The biaxial strain in the (110) plane required for a target static permittivity in K2HF (P4/mmm)

A series of PBEsol calculations with VASP was used to identify the biaxial strain in the (110) plane at which the static permittivity of K2HF (P4/mmm) comes to 8.11, within 0.10. Calculations are available only at the following settings: 0, +1, +2 and +3 %.

We began at 0 %, which yields 7.05.

A value below the target at the limiting setting restricted the search to the settings on the opposite side. Accordingly, +2 % was chosen for the second run, and it gave 8.09.

This lies within the tolerance of the target value, and the search therefore stops here.